To find a band gap of 2.037 eV within 0.080 eV among 11 crystals that contain zinc, candidates are calculated one at a time with r2SCAN in GPAW. The calculations use structures previously relaxed with PBEsol. Each candidate's mean atomic mass, already known, is listed in the table.

<table>
<tr><th>candidate</th><th>mean atomic mass (u)</th></tr>
<tr><td>HgZnTe2 (R3m)</td><td>130</td></tr>
<tr><td>Zn3Se2S (P3m1)</td><td>64</td></tr>
<tr><td>MgZnO2 (P-6m2)</td><td>30</td></tr>
<tr><td>ZnTe (NiAs type)</td><td>96</td></tr>
<tr><td>MnZnTe2 (R-3m)</td><td>94</td></tr>
<tr><td>Mg3Zn2CdSe6 (P3m1)</td><td>66</td></tr>
<tr><td>Na4Zn4SiSe2C (I4mm)</td><td>46</td></tr>
<tr><td>ScZn2GaIn2O8 (Pm)</td><td>43</td></tr>
<tr><td>MgZn4CdO6 (P3)</td><td>41</td></tr>
<tr><td>ZnSnAs2 (R3m)</td><td>83</td></tr>
<tr><td>Sr3ZnO4 (Pm-3m)</td><td>49</td></tr>
</table>

For crystals that contain zinc, earlier results indicate that the band gap is mostly smaller where the mean atomic mass is higher. This guides the choice.

1. For the first candidate, Mg3Zn2CdSe6, the band gap is 1.882 eV.
2. Since the result is too low, we turn to a lower mean atomic mass and take Zn3Se2S (64 u). It gives 2.025 eV.

It is thus the crystal sought, identified after two runs.